Search over the biaxial strain in the (001) plane for a target density of GaIn3Sb2As2 (Fmm2)

Calculations with LDA in CP2K 2026.2 were used to establish the biaxial strain in the (001) plane at which GaIn3Sb2As2 (Fmm2) attained a density of 5.72 g/cm³, with a tolerance of 0.01 g/cm³. The grid of settings comprised -1.5, -0.75, 0, +0.75 and +1.5 % only.

A first calculation was made at 0 % and gave 5.76 g/cm³. Because stretching a crystal usually lowers its density, and the result up to that point was too high, +0.75 % was chosen next. It gave 5.72 g/cm³. This lay close enough to the target of 5.72 g/cm³, and the search stopped after two runs.